The biaxial strain in the (001) plane is sought at which the band gap of Cs2TlBiBr6 (Fm-3m) comes to 1.56 eV, to within 0.01 eV. Runs use PBE with VASP. The answer is limited to the computed settings, which are -2.25, -1.5, -0.75 and 0 %.

Starting at -2.25 %, the run gives 1.46 eV. Because the first run, at the end of the range, gave too low a value, all remaining candidates lie on one side. The next is -0.75 %, with a result of 1.66 eV.

A straight line through the last two runs reaches the target at about -1.50 %. The nearest available setting, -1.5 %, gives 1.57 eV. This value is close enough to 1.56 eV, so no further runs are needed. Total: three runs.